**Which pressure yields the wanted mean nearest-neighbour distance in CdSiAs2 (P3m1)**

The goal is the pressure at which CdSiAs2 (P3m1) has a mean nearest-neighbour distance of 2.3961 Å, to within 0.0020 Å. Each run uses PET-MAD-S 1.6 in UPET. Only 0, 1, 2 and 3 GPa are open to calculation.

The first setting tried is 0 GPa. It yields 2.4066 Å. The value so far is too high. Since pressure usually brings the atoms closer together, the next setting is 2 GPa. It gives 2.3853 Å. By a linear estimate, the target lies at about 1.0 GPa. The closest available setting is 1 GPa, and it gives 2.3956 Å. The target is 2.3961 Å, and this result lies within the tolerance. We stop here.